Here we search 11 crystals of four elements for an effective hole mass of 0.64 mₑ within 0.04 mₑ. We run LAK calculations in VASP, one candidate after the other. Keep in mind that the structures were not relaxed with the same method: the relaxation was done with PBE.

The table below lists the band gap of each candidate, taken from earlier calculations.

| candidate | structure | band gap (eV) |
|---|---|---|
| NaLiB2O4 | C2 | 7.55 |
| Ge2Sn2Te3Se | Cm | 0.42 |
| HfGeSn2N4 | Cm | 1.66 |
| ScAl3B2N6 | P3m1 | 2.89 |
| Al2CuAuO4 | P-6m2 | 1.51 |
| Mg3Cd5SeS7 | R3m | 2.15 |
| Zn2SiSnN4 | Pc | 1.91 |
| YSc2AlN4 | P2/m | 0.95 |
| Al3Ga3AsP5 | Pmm2 | 2.11 |
| Cd5Hg3SeS7 | R3m | 0.34 |
| Ba3Ti2SnO9 | P4/mmm | 2.25 |

Earlier results for crystals of four elements show that those with a larger band gap mostly have a larger effective hole mass. We use this to guide the choice.

We start with YSc2AlN4. Its effective hole mass is 0.38 mₑ. Since we are below the target, we move to a larger band gap. The candidate is Al2CuAuO4 (1.51 eV), and it gives 0.58 mₑ. A straight line through the last two results puts the target at a band gap of about 1.68 eV. Of the candidates left, HfGeSn2N4 comes nearest, with 1.66 eV, and it gives 0.58 mₑ. That is too low, so we turn to a crystal with a larger band gap: Zn2SiSnN4, with 1.91 eV. It gives 0.66 mₑ. This result agrees with 0.64 mₑ within the tolerance, and the search ends with this crystal after four runs.